**Searching crystals of three elements for a target bulk modulus**

We look among 8 crystals of three elements for a bulk modulus of 52.24 GPa, within 1.00 GPa. The bulk modulus is computed for a single candidate at a time, using PBEsol+D3(BJ) in VASP.

Earlier calculations give the mean nearest-neighbour distance of each candidate. The table lists them.

| candidate | mean nearest-neighbour distance (Å) |
|---|---|
| Al4As3P (Amm2) | 2.3968 |
| Ca3SeC (Pm-3m) | 2.6076 |
| InCuSe2 (P-4m2) | 2.4261 |
| ZnBeS2 (P-4m2) | 2.1505 |
| ZnCd3S4 (P-43m) | 2.3850 |
| Sr3BiP (Pm-3m) | 3.0416 |
| Al4SbAs3 (P-43m) | 2.4756 |
| Sr3BiN (Pm-3m) | 2.7658 |

A rule of thumb guides the next pick. In earlier results for crystals of three elements, those with a larger mean nearest-neighbour distance mostly have a lower bulk modulus. The first candidate is Al4SbAs3. Its bulk modulus comes out at 70.95 GPa. To bring the value down, we need a larger mean nearest-neighbour distance. Sr3BiN has 2.7658 Å and gives 52.43 GPa. That is close enough to 52.24 GPa. The search among the crystals ends here.